Maximum atomic spin moment among films with (0001) faces

The aim is to find, among 9 films with (0001) faces, one with a maximum atomic spin moment of 2.047 μB within 0.100 μB. Candidates are calculated one after the other with LDA in VASP 6.6.1. The geometries were taken from an earlier relaxation with PBEsol.

The following table gives each candidate with its density of states near the Fermi level, taken from earlier calculations.

| candidate | crystal structure | film | DOS within 0.2 eV of the Fermi level (states/eV per atom) |
|---|---|---|---|
| CrSn2(0001) | P6_422 | 7.4 Å | 0.80 |
| CoRu(0001) | – | 9 Å, Co at the surface | 1.37 |
| Ni(0001) | hcp | 22.1 Å | 2.04 |
| VGe2(0001) | P6_222 | 6.6 Å | 1.11 |
| Fe3Sn(0001) | P6_3/mmc | 8.5 Å | 0.76 |
| VSi2(0001) | P6_222 | 10.5 Å | 0.85 |
| Fe2O3(0001) | R-3c | 6.6 Å | 1.00 |
| Fe3Ge(0001) | P6_3/mmc | 8.3 Å | 1.04 |
| Co3Si(0001) | P6_3/mmc | 7.9 Å | 1.51 |

Among films with (0001) faces, a higher density of states near the Fermi level has mostly gone with a smaller maximum atomic spin moment in earlier results, and the search uses this as a guide.

The first candidate is CrSn2(0001), with a maximum atomic spin moment of 3.132 μB. The result exceeds the target. The next candidate therefore has a higher density of states near the Fermi level: VGe2(0001) (1.11 states/eV per atom), which gives 0.880 μB. From a straight line through the two latest results, the target corresponds to a density of states near the Fermi level of roughly 0.95 states/eV per atom. Among the remaining crystals, Fe2O3(0001) (1.00 states/eV per atom) is closest. Its result is 3.352 μB. A straight line through the last two results puts the target at a density of states near the Fermi level of about 1.06 states/eV per atom. Of the remaining candidates, Fe3Ge(0001) comes nearest (1.04 states/eV per atom) and gives 2.101 μB. This result lies within the tolerance, so this crystal is the one looked for.